The target is a density of states near the Fermi level of 0.10 states/eV per atom for Sb2AsTe2 (C2/m), to within 0.01 states/eV per atom. The setting varied is share of Te replaced by Se, and each run uses LDA in GPAW. The crystal structures had been relaxed with r2SCAN+D3(BJ) before these calculations. Of all possible settings, only 0, 25, 50, 75 and 100 % are covered by calculations.

The search begins at 75 %, with a result of 0.14 states/eV per atom. This is too high. A single run does not show which way to go, so a second run is made at 100 %. It gives 0.10 states/eV per atom. The search is complete after two runs, since the result lies within the tolerance.